ScAl3N4 (Pm-3m): finding the right pressure for a target minimum direct gap

Take ScAl3N4 (Pm-3m). Which pressure gives it a minimum direct gap of 2.061 eV, to within 0.004 eV? We'll find out by running PBE in VASP. We can't pick any setting we like. We can run at 0, 4, 8 and 12 GPa, and only there.

At 0 GPa, the result is 2.093 eV. That's our starting point.

The first run used the extreme setting. Its value came out too high. That leaves one direction. We try 4 GPa and get 2.064 eV. That is within the tolerance. We stop here.